This search sought the biaxial strain in the (001) plane giving In2SiGeO7 (Cm) a density of 5.449 g/cm³, within 0.010 g/cm³. All runs used PBEsol with Quantum ESPRESSO. Runs were possible only at -2, -1, 0, +1 and +2 %.

Run 1 was made at +1 % and gave 5.336 g/cm³. It is known that stretching a crystal usually lowers its density. Because the current value was too low, 0 % was chosen next. It gave 5.388 g/cm³. A straight line through the two latest runs gave about -1.2 % for the target, so the next run was at -1 %, the closest available. It gave 5.442 g/cm³. The tolerance was met at this point, and the search for 5.449 g/cm³ was complete.